### Screening crystals that contain selenium for a target band gap

This entry searches 15 crystals that contain selenium for a band gap of 1.984 eV within 0.080 eV, calculating one candidate at a time by PBE+D3 in VASP. Before these calculations I relaxed the crystal structures with a different method, PBE. For every candidate I already have the mean atomic mass, as the following table shows.

\begin{tabular}{lrr}
\hline
candidate & structure & mean atomic mass (u) \\
\hline
CdSeO4 & Cmcm & 42.56 \\
BaPSe3 & P2\_1/c & 81.04 \\
Zn3Cd2Se2S3 & Cm & 67.51 \\
InCuSe2 & I-42d & 84.08 \\
Zn2SeS & Ima2 & 60.45 \\
Na2Se & antifluorite & 41.65 \\
TeSe2 & C2 & 95.18 \\
LiIn2CuSe4 & I-4 & 77.00 \\
Na7LiSe4 & P-43m & 40.31 \\
NaLiSe & half-Heusler & 36.30 \\
TeSe5 & P1 & 87.08 \\
SrCaCu2Se4 & P4/mmm & 71.33 \\
LiInSe2 & Pna2\_1 & 69.93 \\
SnSe2 & P6\_222 & 92.22 \\
Te2Se & C2 & 111.39 \\
\hline
\end{tabular}

Earlier results for crystals that contain selenium show that those with a higher mean atomic mass mostly have a smaller band gap, and I use this to guide the choice.

For InCuSe2, the first candidate, the result is 0.000 eV. The result stays under the target, so the next candidate should have a lower mean atomic mass. For NaLiSe, with 36.30 u, I get 2.509 eV. On a straight line through the last two results the target lies at a mean atomic mass of about 46.30 u, so I go to CdSeO4, which comes nearest among the rest at 42.56 u. It yields 1.755 eV. A straight line through the last two results puts the target at a mean atomic mass of about 40.66 u. Of the candidates left, Na7LiSe4 comes nearest with 40.31 u, and it gives 2.105 eV. To bring the value down I take Na2Se, whose mean atomic mass of 41.65 u is higher. It yields 2.011 eV. This crystal meets the target of 1.984 eV, so the search ends here.